Selecting among crystals of space group Cm that contain carbon by mean nearest-neighbour distance

This section follows a search through 12 crystals of space group Cm that contain carbon for a mean nearest-neighbour distance of 2.20 Å, with a tolerance of 0.02 Å, where each candidate was calculated in turn with PBE in GPAW. The mean atomic mass, already known for each candidate, is listed in the following table.

| candidate | mean atomic mass (u) |
|---|---|
| ZrSi5Ge4C2 | 45.5 |
| Si3GeC6 | 22.9 |
| Ta2NbMoC4 | 74.8 |
| GeSn6C5 | 70.4 |
| SiGe5C4 | 43.9 |
| Si3Ge7C2 | 51.4 |
| Ge3SnPb3C | 121.3 |
| Si3GeC4 | 25.6 |
| TaNbCN | 75.0 |
| Si5SnC4 | 30.7 |
| Fe3NiC4 | 34.3 |
| Si4GeSnC4 | 35.2 |

Among crystals of space group Cm that contain carbon, a higher mean atomic mass has mostly gone along with a larger mean nearest-neighbour distance in earlier results, which served as a guide in this search.

The search begins with GeSn6C5, which gives a mean nearest-neighbour distance of 2.24 Å. The value is too high, which points to a crystal with a lower mean atomic mass, and Si3Ge7C2, whose mean atomic mass is 51.4 u, yields 2.21 Å. This is the crystal that was sought, and the search ends here.